## Setting the density of InSb (zinc blende) through the choice of share of In replaced by Al

For InSb (zinc blende), the share of In replaced by Al giving a density of 5.263 g/cm³ within 0.070 g/cm³ is located with r2SCAN calculations in VASP. The accessible settings are limited to 0, 25, 50, 75 and 100 %.

A first run at 0 % gives 5.569 g/cm³. The value from the first run, made at an extreme setting, exceeds the target. The search therefore moves to the settings on one side, starting with 25 %, which gives 5.292 g/cm³. The result matches the target of 5.263 g/cm³ within tolerance, and no further runs are needed.